Exercise: adjusting the biaxial strain in the (11-20) plane to set the density of Mg2Zn3CdO6 (P3m1)

The task is to find the biaxial strain in the (11-20) plane at which Mg2Zn3CdO6 (P3m1) has a density of 5.879 g/cm³, within 0.010 g/cm³. The calculations are carried out with MACE-MPA-0 in MACE. The set of available settings is limited to -1, 0, +1 and +2 %.

The first run, at 0 %, gives 5.952 g/cm³. At this stage the value is too high. We know that stretching a crystal usually lowers its density, so we move to +2 % and obtain 5.810 g/cm³. A linear estimate from the last two runs puts the target at about +1.0 %. The nearest setting we can use is +1 %, giving 5.882 g/cm³. This is within the tolerance, so the search stops here.

The following table gathers the runs described above, listed in the order they were done.

```
strain (%)  density (g/cm³)
0                     5.952
2                     5.810
1                     5.882
```